The question here is which of 8 films that contain selenium has an ionisation energy of 5.84 eV, to within 0.06 eV. I calculated the ionisation energy of the candidates one after another with HISS+SOC, using the unnamed plane-wave code. The structures used here had been relaxed with HSE06 in advance.

From earlier calculations, I compiled the band gap of all candidates, as listed below.

| candidate | crystal structure | film | band gap (eV) |
|---|---|---|---|
| Bi2SeO6(110) | Ccce | 5.3 Å | 4.590 |
| Mg2ZnSe2S(100) | Cmc2_1 | 6.2 Å | 3.913 |
| Ag2SnSeS2(100) | Cmc2_1 | 6.1 Å | 3.083 |
| Ag2SnTe2Se(010) | Cmc2_1 | 20.1 Å | 0.953 |
| SrAgBiSe3(010) | P2_1/m | 8.4 Å | 1.815 |
| GaCdSbSe(11-20) | R3m | 19.4 Å | 1.473 |
| ScInSe2(11-20) | R3m | 9.6 Å | 1.514 |
| Zn4CdTeSe4(11-20) | R3m | 4.1 Å | 3.512 |

For films that contain selenium, previous results indicate that the ionisation energy is mostly higher when the band gap is larger. This guided my selection.

I began with Ag2SnTe2Se(010) and found an ionisation energy of 5.41 eV.

Since the result is below the target, the next candidate was ScInSe2(11-20), with a larger band gap of 1.514 eV. This gave 5.15 eV.

The result for ScInSe2(11-20) moved away from the target, contrary to the rule of thumb, so the band gap is evidently not all that matters. I continued the search nonetheless. With the result too low, I selected Ag2SnSeS2(100), which has a larger band gap of 3.083 eV. It yielded 6.79 eV.

A linear estimate from the last two results places the target near a band gap of 2.174 eV. The nearest remaining candidate is SrAgBiSe3(010), with 1.815 eV, which gave 5.87 eV.

With this result inside the tolerance, I identified this crystal as the one sought.